Which of the 12 crystals of three elements has a minimum direct gap of 1.484 eV, to within 0.100 eV? The minimum direct gap is calculated for one candidate at a time with PBE+D3 in CP2K. All structures were first relaxed with PBEsol and then used unchanged in the calculations.

For all candidates, the mean atomic mass is available in advance:

\begin{tabular}{lrr}
\hline
candidate & structure & mean atomic mass (u) \\
\hline
Na2GeO3 & Cmc2\_1 & 27.77 \\
LaAgO2 & R-3m & 69.69 \\
AlGaO3 & Cm & 28.94 \\
MgSiN2 & Pna2\_1 & 20.10 \\
AlGa2P3 & P3m1 & 43.23 \\
GaAlSb2 & P-4m2 & 85.06 \\
SiCO4 & C222\_1 & 17.35 \\
Si2P2O & Cmc2\_1 & 26.82 \\
ZnSiO3 & R32 & 28.29 \\
Mg2ZnO3 & C2/m & 27.00 \\
MgZn2O3 & P3m1 & 33.84 \\
SiGe3O8 & R-3 & 31.16 \\
\hline
\end{tabular}

For crystals of three elements, earlier calculations indicate that a smaller minimum direct gap mostly accompanies a higher mean atomic mass. The candidates are ranked accordingly.

First, Mg2ZnO3 is calculated, giving 3.056 eV. Since the value is too high, AlGa2P3 is tried next because of its higher mean atomic mass of 43.23 u. Its result is 1.541 eV. As this falls within the tolerance, the search ends with this crystal after two runs.